For Si4Ge5Sn2C (Cm), I searched for the pressure that gives a lattice parameter a of 20.35 Å within 0.03 Å, using calculations with PBE in VASP. The settings available to me were 0, 2, 4 and 6 GPa, and no others.

The first calculation was at 0 GPa, and the result was 20.73 Å. The value so far was too high. Since pressure usually shortens the lattice parameters, I moved to 2 GPa, which gave 20.56 Å.

The straight line through the two most recent points meets the target at about 4.5 GPa, so I chose 4 GPa as the nearest possible setting. This gave 20.41 Å. The last step went the right way but not far enough, so I went further on to 6 GPa. This gave 20.27 Å. My search ended without a suitable setting. The target of 20.35 Å falls between the results of 4 GPa and 6 GPa, and since these are neighbours, there is nothing in between to try. The closest result is 20.41 Å, for 4 GPa. Interpolating linearly, I would expect the target at about 4.9 GPa.